## Search among crystals that contain iron for a wanted net spin moment per atom

Of 10 crystals that contain iron, which reaches a net spin moment per atom of 0.52 μB (tolerance 0.06 μB)? Each candidate is calculated in turn with PBEsol in GPAW.

Density of states near the Fermi level of each candidate, from earlier calculations:

| candidate | structure | DOS within 0.2 eV of the Fermi level (states/eV per atom) |
|---|---|---|
| Fe3Ni2Pt | P3m1 | 0.83 |
| AlFe3B | Pm-3m | 0.73 |
| FeNi6Pt | Fm-3m | 1.12 |
| VFe2N3 | P-3m1 | 1.02 |
| LuFe2BiO6 | P4/mmm | 0.54 |
| Mg2VFeO6 | P4/mmm | 0.26 |
| MnFeB8 | P2/m | 0.19 |
| MnFe2Si | Heusler | 1.00 |
| Fe6CoNi2Pd | P4mm | 0.94 |
| CrFeNiCu | P4mm | 1.01 |

Among crystals that contain iron, those with a higher density of states near the Fermi level have mostly had a larger net spin moment per atom in earlier results. The choice follows this trend.

Run 1: AlFe3B. Result 0.81 μB.

A lower density of states near the Fermi level should lower the result. Candidate LuFe2BiO6 (0.54 states/eV per atom) gives 0.53 μB.

The target was 0.52 μB, and this crystal meets it. Search stopped after two runs.